This search covers 9 crystals that contain palladium. The target is a transverse speed of sound of 2.29 km/s, with a tolerance of 0.02 km/s, and I calculate the candidates singly with EAM in LAMMPS 22 Jul 2025. Earlier calculations already provide the volume per atom of each candidate. I list these values here.

```
candidate          volume per atom (Å³)
FeAuPd6 (P4/mmm)                  14.64
CuPd3 (Cmmm)                      14.15
FePd6Pt (Cmcm)                    14.29
Ni2PdPt (Pmm2)                    12.74
Fe2NiPd5 (I4/mmm)                 13.69
Ni5Pd (P-3m1)                     11.76
Co3Pd2 (P-3m1)                    12.81
Fe3Pd2 (I4/mmm)                   12.75
Co2NiPd (R-3m)                    12.22
```

To choose the next candidate, I relied on earlier results for crystals that contain palladium: in these, a larger volume per atom mostly comes with a lower transverse speed of sound.

The first candidate is CuPd3, with a transverse speed of sound of 2.11 km/s. The value is below the target. I therefore chose Fe2NiPd5, with its smaller volume per atom of 13.69 Å³, and got 2.29 km/s. This crystal meets the target of 2.29 km/s, and I stopped the search here.